Finding a target longitudinal speed of sound among crystals of space group Pmm2

Which of 9 crystals of space group Pmm2 has a longitudinal speed of sound of 6.1 km/s, within 0.1 km/s? The longitudinal speed of sound is calculated with PET-OMAD-S in UPET, one candidate at a time.

Previous calculations provide the volume per atom of each candidate. They are listed in the table below.

```
candidate    volume per atom (Å³)
HgSnTeS                    27.050
GaInSbN                    20.943
Ga4SbAs2N                  20.542
Ti2WMoSi4                  14.295
Al6Sb3AsP2                 24.901
Ga6Sb3AsP2                 24.493
In6Sb3AsP2                 30.233
Ti3MoSi2Ge2                14.946
AlGa2InSb4                 30.117
```

For crystals of space group Pmm2, previous results suggest a simple guide: where the volume per atom is larger, the longitudinal speed of sound is mostly lower. The candidates are picked with this in mind.

First calculated is Ga4SbAs2N, and the result is 4.6 km/s.

The result falls short, and the next choice is Ti2WMoSi4, whose volume per atom of 14.295 Å³ is smaller. It yields 6.1 km/s.

This is close enough to 6.1 km/s, so this crystal is the answer to the search.